# Search over share of Ta replaced by Sb for a prescribed maximum gap near the Fermi level of Ta2O5 (Pmmn)

The aim is to find the share of Ta replaced by Sb at which the maximum gap near the Fermi level of Ta2O5 (Pmmn) reaches 2.717 eV, within 0.020 eV. This is determined by calculations with EV93 in VASP 6.6.1. The atomic positions and cell parameters were fixed at the result of a preceding relaxation with HSE06. Runs can be carried out at 0, 6.25, 12.5 and 25 % only.

The search begins at 12.5 %, where the result is 2.612 eV. Being below the target, this result calls for a second run to show the direction of change. At 6.25 %, the value is 2.683 eV.

Moving in the same direction as before, the next run is made at 0 %. It gives 2.723 eV. As this lies within the tolerance, the search terminates here. By interpolation between the runs, exactly 2.717 eV corresponds to a setting of approximately 0.94 %.

The table below lists each of the runs described above in the sequence in which they were carried out.

| share replaced (%) | max. gap near the Fermi level (eV) |
|---|---|
| 12.5 | 2.612 |
| 6.25 | 2.683 |
| 0 | 2.723 |